Which strain along a shortest lattice vector under uniaxial stress brings the ionisation energy of BiSbTe2Se (single layer) to a set value?

At which strain along a shortest lattice vector under uniaxial stress does the ionisation energy of BiSbTe2Se (single layer) reach 5.212 eV, within 0.010 eV? You answer this with HSE06@PBE calculations in GPAW 26.7.0. All calculations use geometries relaxed beforehand with PBEsol. You can run the calculation only at -3, -1.5, 0, +1.5 and +3 %.

Run one uses 0 % and returns 5.301 eV. That is too high, and one run does not show which way to go, so the second run uses +1.5 %. It gives 5.389 eV.

A linear estimate from the last two runs points to about -1.5 %. You take the closest setting, -1.5 %, and get 5.211 eV. The value is within the tolerance, and the search ends after three runs.

For reference, the table below repeats each run from this section in the order in which it was performed.

| strain (%) | ionisation energy (eV) |
|---|---|
| 0 | 5.301 |
| 1.5 | 5.389 |
| -1.5 | 5.211 |